We searched for the strain along [100] under uniaxial stress at which Zn2CdO3 (Cm) had a volume per atom of 13.889 Å³, allowing a deviation of 0.009 Å³. All runs used CHGNet 0.3.0 in the chgnet package. We restricted ourselves to -1.5, 0, +1.5 and +3 %, because no calculations could be carried out at any other setting.

At 0 %, the first calculation gave 13.821 Å³. We were too low at this stage. Since stretching a crystal usually gives it more volume, we moved to +3 %, on the side that should correct this. That run gave 13.946 Å³. We drew a straight line through the last two results. It crossed the target at about +1.6 %, so we ran the nearest available setting, +1.5 %, and got 13.886 Å³. That was close enough, and the search ended here.

For reference, every run from the steps above is collected here in the order it was carried out.

```
strain (%)  volume per atom (Å³)
0                         13.821
3                         13.946
1.5                       13.886
```